Aim of this series: the pressure giving LiYS2O8 (Amm2) a lattice parameter a of 6.63 Å within 0.01 Å, found from runs with PET-OMat-S+D3(BJ) in UPET 0.3.1. The runs were limited to 0, 5, 10 and 15 GPa. No other settings were possible.

The series began at 5 GPa, with a result of 6.53 Å. Since the value was too low and pressure usually shortens the lattice parameters, the setting was moved to 0 GPa. That run gave 6.63 Å. The search ended here, since the result was inside the tolerance. Total: two runs.